Find the pressure at which Ga2In6Te7S (Amm2) has a density of 5.95 g/cm³, within 0.05 g/cm³. The runs use r2SCAN in VASP 6.6.1. The available settings are limited to 0, 1, 2 and 3 GPa.

Start at 1 GPa: the result is 6.04 g/cm³. Because pressure raises the density, a result that is too high calls for 0 GPa next. It gives 5.81 g/cm³. Neither 0 GPa nor 1 GPa is within the tolerance, although 5.95 g/cm³ lies between their results. Of the two, 1 GPa is closer, with 6.04 g/cm³. Straight-line interpolation puts the target at about 0.6 GPa.